Which of these 12 crystals that contain iodine has a maximum zone-centre phonon frequency without LO shift of 181.8 cm⁻¹, within 20.0 cm⁻¹? I calculated the maximum zone-centre phonon frequency without LO shift with PBEsol in VASP, one candidate at a time. I collected the volume per atom of the candidates from earlier calculations in this table:

| candidate | volume per atom (Å³) |
|---|---|
| Na2SnPbI6 (P4/mmm) | 46.769 |
| CsRbGe2I6 (Pm) | 41.754 |
| K2LuCuI6 (Fm-3m) | 37.488 |
| Cs2IBrO6 (Cm) | 19.595 |
| Ag5I2Cl3 (Immm) | 22.863 |
| MgScSe2I (P2/m) | 27.165 |
| Mg2AsI (R3m) | 31.213 |
| Na4SrSe2I2 (P4/mmm) | 34.860 |
| TlPI4 (Cmmm) | 38.538 |
| Li4PbSe2I2 (P4/mmm) | 26.960 |
| KBi4IO6 (P6/mmm) | 25.268 |
| CaLi4Se2I2 (P4/mmm) | 26.093 |

Among crystals that contain iodine, a larger volume per atom has mostly gone with a lower maximum zone-centre phonon frequency without LO shift in earlier results, so I let that guide which candidate to try.

First candidate: KBi4IO6, with 658.4 cm⁻¹.

Above the target, so I went to a larger volume per atom. CsRbGe2I6 (41.754 Å³) gives 183.8 cm⁻¹.

That is close enough to 181.8 cm⁻¹, so the search ends with this crystal.